Matching of a target Debye temperature within a set of crystals of space group P-3m1

The task is to identify which of 12 crystals of space group P-3m1 has a Debye temperature of 206 K within 20 K. Candidates are calculated one after another with PET-OMAD-S, using UPET.

For all candidates, the mean atomic mass is available beforehand. The values are listed below.

\begin{tabular}{lr}
\hline
candidate & mean atomic mass (u) \\
\hline
Y3ZnTl2 & 123 \\
Li13Ge5 & 25 \\
Ti4AlGaC2 & 39 \\
TaNbC2 & 74 \\
Al3CoRh2 & 58 \\
YSc2N3 & 37 \\
HfTaAlC & 100 \\
SiGe & 50 \\
CaZn2As2 & 64 \\
Ti3Ru2Os & 89 \\
La3C2I & 95 \\
Ba2SnS3 & 82 \\
\hline
\end{tabular}

Among crystals of space group P-3m1, earlier results indicate that the Debye temperature is mostly lower where the mean atomic mass is higher. This trend was used in selecting candidates.

1. The search is started with Al3CoRh2, which gives 503 K.
2. Since the value is too high, the search moves to a higher mean atomic mass. For HfTaAlC, with 100 u, 406 K is obtained.
3. With the result above the target, Y3ZnTl2 is selected next for its higher mean atomic mass of 123 u. This yields 192 K.

As this value lies within the tolerance of the target, the search among the crystals was concluded with this candidate.